The question here is at which biaxial strain in the (001) plane the volume per atom of CaSn3 (Cu3Au type) reaches 25.970 Å³, within 0.020 Å³. Calculations with PET-OMAD-S in UPET are used to answer it. Only the settings -0.75, 0, +0.75 and +1.5 % were available for the runs.

Starting at 0 %, the calculation gives 25.710 Å³. It is known that stretching a crystal usually gives it more volume. With the present value too low, the next run therefore uses +0.75 %, which yields 25.845 Å³. Drawing a straight line through the last two results puts the target at about +1.44 %, so the next run is at +1.5 %, the nearest setting available. It gives 25.956 Å³. The tolerance is satisfied at this point, which concludes the search.

The table below lists all runs described above, in the order in which they were carried out.

```
strain (%)  volume per atom (Å³)
0                         25.710
0.75                      25.845
1.5                       25.956
```